Finding the biaxial strain in the (001) plane that gives TaNb5Al4Mo6 (C2) a chosen strain normal to the plane

The aim is to find the biaxial strain in the (001) plane at which TaNb5Al4Mo6 (C2) has a strain normal to the plane of -0.994 %, within 0.100 %. Method: r2SCAN in VASP. Calculations can be done at -2.4, -1.2, +1.2 and +2.4 % and at no other setting.

The first run, at +1.2 %, gives -0.717 %.

So far the result is too high. Because a crystal that is stretched in a plane usually gets thinner across it, the search moves to +2.4 %, which gives -1.408 %. Neither neighbour is within the tolerance: +1.2 % and +2.4 % bracket -0.994 % but both miss. Closest: +1.2 %, at -0.717 %. A straight line between the two gives roughly +1.7 %.